Here we search for the biaxial strain in the (001) plane that brings the volume per atom of InN (rock salt) to 13.03 Å³, to within 0.02 Å³. Each trial is a calculation with MACE-MPA-0 in MACE. Only -0.75, 0, +0.75 and +1.5 % are available as settings for the runs, and any answer must be chosen from among them.

To get started, we calculate at 0 % and obtain 12.93 Å³. Since the result so far is too low and since stretching a crystal usually gives it more volume, the sensible next step is +1.5 %. Running it gives 13.16 Å³. From a linear estimate based on the latest two runs, the target should be reached at about +0.65 %. We choose +0.75 % as the nearest setting and obtain 13.04 Å³. This is close enough to 13.03 Å³ to count as a match, so no further runs are needed. In total we made three runs.

It helps to see the runs side by side, so the table that follows collects them in the order we ran them.

| strain (%) | volume per atom (Å³) |
|---|---|
| 0 | 12.93 |
| 1.5 | 13.16 |
| 0.75 | 13.04 |